### Tuning the lattice parameter a of B2SbAs (R3m) through the pressure

The task is to determine the pressure that brings the lattice parameter a of B2SbAs (R3m) to 3.525 Å ± 0.004 Å, by calculations with PBEsol in VASP. Runs can be performed at 0, 2, 4 and 8 GPa and at no other settings.

At 0 GPa, the starting point, the result is 3.546 Å. So far the result is too high. It is known that pressure usually shortens the lattice parameters. The search therefore moves to 4 GPa, which gives 3.508 Å. A straight line through the last two runs reaches the target at about 2.2 GPa. The nearest available setting is 2 GPa, which gives 3.526 Å. The search ends here, after three runs. The result is within the tolerance.